**Screening crystals that contain tin for a target volume per atom**

The question is which of 14 crystals that contain tin has a volume per atom of 13.6 Å³, within 0.8 Å³. We calculate the volume per atom with PBEsol in VASP, one candidate at a time. For each candidate we already know the mean atomic mass, as shown below.

| candidate | mean atomic mass (u) |
|---|---|
| Cd2Sn4Se3S3 (P2/m) | 86.06 |
| CuAg3Sn2 (Immm) | 104.10 |
| Cd2GeSnAsP3 (P1) | 73.00 |
| NaSnS2 (Imma) | 51.45 |
| Ti2SnC (P6_3/mmc) | 56.61 |
| Cs4SnPb3Cl12 (Im-3m) | 84.87 |
| CuAgPdSn (Pmmm) | 99.14 |
| RbSnI3 (cubic perovskite) | 116.98 |
| AlCu5AgSn (R3m) | 71.41 |
| Si4Sn3Pb5 (P3m1) | 125.37 |
| Sn4TeSe2S (Pmmm) | 99.06 |
| Mg2SnO4 (I-42d) | 33.05 |
| MgCdAgSn (F-43m) | 90.82 |
| ZrVSnC (P3m1) | 68.22 |

For crystals that contain tin, previous results suggest that the mean atomic mass and the volume per atom tend to rise together: a higher mean atomic mass mostly means a larger volume per atom. The search makes use of this.

A first run for Cd2Sn4Se3S3 yields 23.8 Å³. Since the value is too high, we picked Ti2SnC, which has a lower mean atomic mass of 56.61 u. The result is 14.6 Å³. The last two results define a straight line that reaches the target at a mean atomic mass of about 53.41 u. Among those left, NaSnS2 is closest (51.45 u), and its result is 21.4 Å³. Against the rule of thumb, NaSnS2 takes us further from the target. Clearly the mean atomic mass is not the only factor. Since the value is too high, we picked Mg2SnO4, which has a lower mean atomic mass of 33.05 u. The result is 13.2 Å³. This crystal is the one we were looking for, so the search stops here.